## Biaxial strain in the (001) plane as a handle on the strain normal to the plane of MnCd2Cu (P4/mmm)

The task is to find the biaxial strain in the (001) plane that brings the strain normal to the plane of MnCd2Cu (P4/mmm) to −2.48 %, within 0.40 %, using MACE-MPA-0 in MACE 0.3.16. Here the choice is fixed in advance: a run is possible at -2.4, -1.2, +1.2 and +2.4 % and at no other setting.

Starting with +2.4 %, the result is −3.64 %. Here is the reasoning. The value is too low, and a crystal that is stretched in a plane usually gets thinner across it. Following that, we pick +1.2 % and get −1.67 %. So the search ends without a hit. +1.2 % and +2.4 % are neighbours, and −2.48 % falls between their results, but neither is within the tolerance. The closer one is +1.2 %, at −1.67 %. A straight line between the two reaches −2.48 % at about +1.7 %.